The question is which share of Hg replaced by Cd brings the lattice parameter a of ZnHgTeSe (P3m1) to 4.209 Å, within 0.001 Å. It is answered with PET-OMAD-S+D3(BJ) in UPET. Values are available at 0, 33.3, 66.7 and 100 %. Other settings have no entries.

First run: at 66.7 %, 4.206 Å.
The result is below the target. A second run at 0 % shows the direction. It gives 4.213 Å.
A linear estimate from the last two runs gives about 38 %. We run at the nearest setting, 33.3 %, and get 4.209 Å.
This matches the target of 4.209 Å within the tolerance. The search stops after three runs.

The table below lists all runs described above, in the order they were made.

| share replaced (%) | a (Å) |
|---|---|
| 66.7 | 4.206 |
| 0 | 4.213 |
| 33.3 | 4.209 |